The aim is a band gap of 1.25 eV (tolerance 0.01 eV) for Al2AsP (R3m), to be reached by adjusting the shear strain between [0001] and [1-100]. All runs are carried out with GPAW 26.7.0 at the PBEsol level. Calculations are available only at the settings 0, +1.2, +2.4 and +3.6 %.

The first run, at +3.6 %, gives 1.12 eV. At the outermost setting used in the first run, the value came out too low, which leaves only the settings on one side. Of these, +2.4 % is taken next and gives 1.18 eV.

The last two runs, joined by a straight line, put the target at roughly +1.0 %. The run is made at +1.2 %, the nearest available setting, and gives 1.22 eV. On a straight line through the last two results the target lies near +0.3 %. This is approximated by 0 %, which gives 1.25 eV. With this result inside the tolerance, the search is complete after four runs.